Calculations with HSE06 in the unnamed plane-wave code are carried out on 13 films that contain aluminium, one at a time, to find one with an ionisation energy of 6.311 eV, within 0.050 eV. The atomic positions and cell parameters were fixed at the result of a preceding relaxation with r2SCAN.

Values of the band gap from earlier calculations are available for each candidate and are shown in the table below.

| candidate | crystal structure | film | band gap (eV) |
|---|---|---|---|
| AlGa2In2Sb5(11-20) | R3m | 6.8 Å | 0.64 |
| AlP(10-10) | wurtzite | 13.4 Å | 2.48 |
| AlGa2InSb4(11-20) | R3m | 11.0 Å | 1.08 |
| BaAlGeF(101) | P4/nmm | 3.9 Å | 1.30 |
| GaAlN2(11-20) | R3m | 9.4 Å | 3.28 |
| Al3InBAs5(11-20) | R3m | 5.9 Å | 0.61 |
| AlN(110) | zinc blende | 13.9 Å | 3.96 |
| AlInP2(11-20) | R3m | 9.9 Å | 1.74 |
| AlGa4As5(11-20) | R3m | 8.0 Å | 1.68 |
| Al3GaP2N2(11-20) | P3m1 | 7.0 Å | 2.33 |
| LaAlO3(11-20) | R-3c | 10.7 Å | 5.20 |
| Al2CuAsSe2(100) | I-4m2 | 3.9 Å | 1.82 |
| AlGaIn3Sb5(11-20) | R3m | 9.0 Å | 1.30 |

Earlier results for films that contain aluminium show that those with a larger band gap mostly have a higher ionisation energy. This relation is used to guide the choice of candidates. The first calculation is carried out for Al3InBAs5(11-20) and yields an ionisation energy of 5.021 eV. As the result is too low, a candidate with a larger band gap is taken next. For AlP(10-10) (2.48 eV), the calculation gives 6.160 eV. The value lies below the target. The search therefore moves to GaAlN2(11-20), whose band gap of 3.28 eV is larger, and obtains 6.324 eV. This is the crystal that was sought, and the search concludes here.